For Hf4TiC5 (Immm), the question was at which biaxial strain in the (100) plane its mean nearest-neighbour distance would equal 2.2365 Å, to within 0.0020 Å. Runs with PBEsol in Quantum ESPRESSO 7.5 were made to answer it. Runs could be performed only at -1.6, -0.8, 0, +0.8 and +1.6 %.

The first run, at 0 %, gave 2.2576 Å. At this stage the result was too high. It is known that stretching a crystal usually moves its atoms apart, so the search moved to −1.6 %. There the value was 2.2361 Å. This met the target within the tolerance, which concluded the search. Interpolation between the runs put the setting for exactly 2.2365 Å at about −1.570 %.